Target band gap for CdF2 (fluorite) and the pressure that gets there

This search looks for the pressure giving CdF2 (fluorite) a band gap of 5.353 eV, with a tolerance of 0.020 eV. Each run is an HSE06@PBE calculation in GPAW. Before these calculations, all structures were relaxed with r2SCAN. Worth bearing in mind that runs are limited to 0, 4, 8 and 12 GPa.

A first calculation at 0 GPa comes out at 5.088 eV. As the opening run used the end-most setting and the result was too low, the search can only go one way from here. 4 GPa gave 5.204 eV. A straight line through the last two runs reaches the target at about 9.1 GPa. The nearest setting available is 8 GPa, which gives 5.298 eV. By a linear estimate the target sits at about 10.3 GPa, so the next run is at the nearest available setting, 12 GPa. Result: 5.391 eV. No setting hits the target. 8 GPa and 12 GPa are neighbours and 5.353 eV lies between their results, but neither is within the tolerance. Closest is 12 GPa at 5.391 eV. A straight line between the two reaches 5.353 eV at about 10.4 GPa.

Full list of runs, earliest at the top:

```json
[
  {"pressure (GPa)": 0, "band gap (eV)": 5.088},
  {"pressure (GPa)": 4, "band gap (eV)": 5.204},
  {"pressure (GPa)": 8, "band gap (eV)": 5.298},
  {"pressure (GPa)": 12, "band gap (eV)": 5.391}
]
```